Which of 10 crystals that contain lithium has a band gap of 4.254 eV, within 0.300 eV? To answer this, GLLB-SC calculations are run in GPAW 26.7.0 on one candidate after another. Structural relaxation had been carried out with PBEsol before the properties were calculated.

The known values of the mean atomic mass for the candidates are collected in the following table.

```
candidate,structure,mean atomic mass (u)
LiI,CsCl type,67
LiZnN,half-Heusler,29
Li8PtO6,R-3,23
Li3Al2GaO6,C2/m,20
LiO,P6_3/mmc,11
BaLiGaP2,I-4m2,55
Li8HfO6,R-3,22
LiNb2AgO6,R32,40
Li2Si2O5,Ccc2,17
Li2VBiO6,R3,37
```

The choice was guided by a trend seen in earlier results for crystals that contain lithium, namely that a higher mean atomic mass mostly comes with a smaller band gap.

1. The first candidate is BaLiGaP2, and its band gap comes out as 1.369 eV.
2. This is too low, so a crystal with a lower mean atomic mass is tried next: Li2VBiO6, whose mean atomic mass is 37 u. It gives 2.601 eV.
3. A linear estimate from the two most recent results places the target near a mean atomic mass of 13 u. Among the crystals left, LiO, with 11 u, is closest and yields 4.411 eV.

With this result the search is complete: this crystal is the one that was looked for, and it took three runs to find it.